### Matching a target electron affinity among single layers

Calculations with PBE in CP2K were made for one candidate after another, to find among 12 single layers one with an electron affinity of 4.249 eV within 0.080 eV. Before the search, the band gap of each candidate was known from earlier calculations. The values were these.

```
candidate      band gap (eV)
AlBP2                   1.72
Hf2SnSe6                0.42
PtO2                    1.60
MgSc2Se4                1.50
Ta2PdS6                 0.00
Cd2Br3Cl                3.30
In2Se3                  0.48
Al3P2N                  1.90
SnCl2                   2.40
LaBiSe2O                0.95
VTe2                    0.34
Bi2Sb2Te2SeS3           0.98
```

Earlier results for single layers had shown that those with a larger band gap mostly had a smaller electron affinity. This guided the choice of candidates.

First, Ta2PdS6 was calculated, giving 5.648 eV.

A result that high called for a larger band gap. The next candidate, MgSc2Se4, with a band gap of 1.50 eV, gave 4.221 eV.

This crystal met the tolerance, and the search stopped after two runs.